# Determination of the biaxial strain in the (100) plane giving a set density for CaYPS (P4/mmm)

The biaxial strain in the (100) plane is sought at which the density of CaYPS (P4/mmm) comes to 3.633 g/cm³, within 0.006 g/cm³. The density is calculated with PBEsol in GPAW. Restriction: the setting is limited to -2.4, -1.6, -0.8 and 0 %.

Starting at -1.6 %: 3.678 g/cm³. Result so far: too high. Known relation: stretching a crystal usually lowers its density. Next setting accordingly: -0.8 %. Value: 3.637 g/cm³. This is close enough to the target, and the search ends here after two runs.